# Search over biaxial strain in the (001) plane for a chosen volume per atom of Pt2Si (I4/mmm)

The aim is to find the biaxial strain in the (001) plane that brings the volume per atom of Pt2Si (I4/mmm) to 15.42 Å³, with a tolerance of 0.02 Å³. Runs were done with PET-MAD-S 1.6 in UPET. Runs can only be performed at the following settings: -3, -1.5, +1.5 and +3 %.

A first calculation was made at +1.5 %, giving 15.61 Å³. The value so far is too high. Since stretching a crystal usually gives it more volume, the next run uses -1.5 %, which gives 15.46 Å³. A straight line through the last two runs reaches the target at about -2.3 %. The nearest available setting is -3 %, which gives 15.35 Å³. The closest result is 15.46 Å³, obtained with -1.5 %, and it is still outside the tolerance. The target of 15.42 Å³ lies between the results for -3 % and -1.5 %, which are neighbouring settings, so no further setting can be tried. Linear interpolation gives about -2.0 % as the point where the target would be reached.